# In2AsP (P3m1): choice of share of As replaced by Sb for a target bulk modulus

For In2AsP (P3m1), the share of As replaced by Sb is varied until the bulk modulus comes within 0.5 GPa of 64.3 GPa. All runs use PET-OMAD-S+D3(BJ) in UPET. Only 0, 33.3, 66.7 and 100 % can be used as settings.

At 66.7 %, the first result is 57.8 GPa.
The value is below the target. A second run at 0 % is needed to find the direction. It gives 64.1 GPa.
This lies close enough to the target of 64.3 GPa. The search stops after two runs.